This exercise looks for a mean nearest-neighbour distance of 2.33 Å, within 0.04 Å, among 15 crystals of space group P6_3/mmc. Candidates are run one after the other with SevenNet-0 in SevenNet 0.13.0.

Below, the candidates are listed with their known mean atomic mass.

```
candidate  mean atomic mass (u)
NdAuPb                    182.8
LaN                        76.5
YZn2                       73.2
GaInO3                     46.5
Ti2AlC                     33.7
Al                         27.0
Au2Bi                     201.0
Nb2AlC                     56.2
AgB                        59.3
Sc2Zn2O5                   33.4
GaInSe3                    84.3
Ni2Sn                      78.7
Ba3LiN                     86.6
GaInS3                     56.1
LiTaTe2                   110.8
```

For crystals of space group P6_3/mmc, earlier results link a higher mean atomic mass to a larger mean nearest-neighbour distance in most cases. The choice of candidates follows this rule.

The search begins with LiTaTe2, which gives 2.85 Å. The value is too high. Ti2AlC, with a lower mean atomic mass of 33.7 u, comes next and gives 2.31 Å. Ti2AlC reaches 2.31 Å, close enough to 2.33 Å, after two runs.